At which pressure does the volume per atom of MgGeAs2 (I-42d) come to 23.92 Å³, within 0.08 Å³? Calculations with PET-OMat-S+D3(BJ) in UPET 0.3.1 are used to answer this. The available settings were limited to 0, 1.5, 3 and 4.5 GPa.

The search begins at 0 GPa, with a result of 24.58 Å³.
It is known that pressure lowers the volume per atom. With the current value too high, this points to 1.5 GPa, and the result there is 23.97 Å³.
That result lies close enough to 23.92 Å³, so no further run is needed.